The question was at which pressure the mean nearest-neighbour distance of Al2CuSnS5 (P3m1) reaches 2.42 Å, to within 0.01 Å. I've tried to answer it with rev-vdW-DF2 calculations in Quantum ESPRESSO 7.5. I should mention that I'm limited to 0, 2, 4 and 8 GPa, and runs at any other setting aren't possible.

At 0 GPa, the starting point, the result was 2.45 Å. So far the value had come out too high. As pressure usually brings the atoms closer together, the sensible next step was 2 GPa, and that run gave 2.44 Å. That step went the right way but not far enough, so I went further, to 8 GPa, which gave 2.40 Å. Fitting a straight line to the last two runs points to about 5.0 GPa. The run at 4 GPa, as close to that as the settings allow, gave 2.42 Å. That falls within the tolerance, so no further runs were needed.